This search covers 11 crystals of space group Pmm2 that contain phosphorus. It looks for a bulk modulus of 39 GPa, within 1 GPa. Each run is a PET-OMat-S calculation in UPET for a single candidate.

Input data: the mean nearest-neighbour distance of each candidate, from earlier calculations.

```
candidate     mean nearest-neighbour distance (Å)
AlGaIn2As2P2                               2.4794
Ga6As4PN                                   2.2865
AlBSbP                                     2.1930
AlGa5As3P3                                 2.4299
Nb4AsP3                                    2.5576
InTlAsP                                    2.6374
AlGaIn2P4                                  2.4439
AlGaInP3                                   2.4243
In3AsP2                                    2.5988
In4BiSb2P                                  2.7939
Ga2In2As3P                                 2.5213
```

Among crystals of space group Pmm2 that contain phosphorus, a larger mean nearest-neighbour distance mostly goes with a lower bulk modulus. Earlier results show this. The search uses it as a guide.

The first calculation is for AlGaInP3. The result is 72 GPa. The value lies above the target. So the next candidate should have a larger mean nearest-neighbour distance. Nb4AsP3 is chosen, at 2.5576 Å. Its result is 176 GPa. Against expectation, Nb4AsP3 moved the result away from the target. The mean nearest-neighbour distance does not explain everything. Since the value is too high, In4BiSb2P follows. Its mean nearest-neighbour distance of 2.7939 Å is larger. The calculation gives 39 GPa. The condition is fulfilled by this crystal. No further candidates are examined.